# Finding a crystal with a set volume per atom among crystals that contain zinc

For 8 crystals that contain zinc, rSCAN calculations in GPAW 26.7.0 determine the volume per atom one crystal at a time until one matches 25.966 Å³ within 0.600 Å³.

Below, we list the mean atomic mass that is already known for each candidate.

\begin{tabular}{lr}
\hline
candidate & mean atomic mass (u) \\
\hline
MgZn2Se3 (P3m1) & 65.3 \\
ZnCdSe2 (P3m1) & 83.9 \\
MgZn2Te3 (P3m1) & 89.6 \\
LaZn5 (P6/mmm) & 77.6 \\
MgZn2O3 (P3m1) & 33.8 \\
MgZn2S3 (P3m1) & 41.9 \\
Zn2CdHg3O6 (P3m1) & 78.4 \\
ZnCdTe2 (P3m1) & 108.2 \\
\hline
\end{tabular}

For crystals that contain zinc, earlier results link a higher mean atomic mass to a larger volume per atom in most cases, and the choice of the next candidate follows this trend.

First, we calculate MgZn2O3 and obtain 11.761 Å³.

Too low, so we choose ZnCdSe2, whose mean atomic mass is higher at 83.9 u. Its result is 25.588 Å³.

This is the crystal the search looks for, so the search stops.